Problem: at which pressure does the minimum optical phonon frequency of GaInSbP (P3m1) reach 29 cm⁻¹, within 1 cm⁻¹? Calculations with PBEsol in Quantum ESPRESSO answer this. Runs can be done only at 0, 1.5, 3 and 6 GPa.

To begin, 0 GPa is tried, giving 42 cm⁻¹. Result of the first run: too high, at an extreme setting. That leaves the settings on one side only. Next: 1.5 GPa, which gives 37 cm⁻¹. By a linear estimate from the last two runs, the target lies near 3.9 GPa. The closest setting available, 3 GPa, gives 34 cm⁻¹. From the last two runs, a linear estimate gives about 5.5 GPa. Of the settings available, 6 GPa is nearest: 29 cm⁻¹. The search therefore ends here, after four runs, with a result close enough to 29 cm⁻¹.

Below is a summary of all runs, kept in the order in which they were performed.

```
pressure (GPa)  min. optical phonon at Γ (cm⁻¹)
0                                            42
1.5                                          37
3                                            34
6                                            29
```